The aim is to find, among 11 crystals that contain iron, a crystal whose density of states near the Fermi level is 0.50 states/eV per atom within 0.02 states/eV per atom. We calculate one candidate after another, using SCAN in GPAW 26.7.0. We took the crystal structures as relaxed beforehand with PBEsol. The mean atomic mass needs no new calculation. The values for all candidates are these:

```
candidate	structure	mean atomic mass (u)
Ti2FeS4	C2/m	40
Fe2Pd	I4/mmm	73
MnAlFePt	F-43m	83
FePd	P4/mmm	81
Fe2CS	Pmc2_1	39
FeB4	Pnnm	20
FeO	rock salt	36
FeNi	R-3m	57
Sr2FeCuO6	Fm-3m	39
Fe3Sn	Fm-3m	72
Fe2CoPd	P4/mmm	69
```

Within crystals that contain iron, earlier results show the mean atomic masses and densities of states near the Fermi level mostly rising together, with a higher mean atomic mass usually meaning a higher density of states near the Fermi level. This is what guides our choice.

Sr2FeCuO6 goes first, with a density of states near the Fermi level of 0.32 states/eV per atom.

That is too low, so next comes a crystal with a higher mean atomic mass: FeNi, whose mean atomic mass is 57 u. It gives 0.81 states/eV per atom.

From the last two results, a straight line reaches the target at a mean atomic mass of about 46 u. We take Ti2FeS4 (40 u), the nearest remaining candidate, and get 0.50 states/eV per atom.

This is the crystal we were looking for, and the search ends here.